At what thickness of a film with (110) faces does the band gap of AlN (zinc blende) come to 2.10 eV, within 0.06 eV? To find out, we ran r2SCAN calculations in GPAW 26.7.0 at several settings. Runs are only possible at the following settings: 4.6, 9.3, 13.9 and 18.6 Å.

Starting from 13.9 Å, the result is 3.26 eV.
That is above the target. To see which way the value moves, we also ran at 9.3 Å and obtained 3.18 eV.
The value changed the right way but fell short, so we push on to 4.6 Å, which yields 2.11 eV.
With that, the result sits within the tolerance of the target, and the search closes after three runs.